Here the task is to find the strain along [001] under uniaxial stress that brings the shear modulus of ScAl2GaN4 (P4mm) to 164.02 GPa, with a tolerance of 0.50 GPa. The runs are done with PBEsol in Quantum ESPRESSO 7.5. The runs I have available cover -1, 0, +1 and +2 % and nothing in between.

The first run, at 0 %, gives 171.59 GPa. The value is too high. With only one run I cannot yet tell in which direction to move, so I make a second run at +2 %, which gives 163.74 GPa. The result lies within the tolerance of the target, so I am done after two runs. For exactly 164.02 GPa, interpolation between the runs gives about +1.93 %.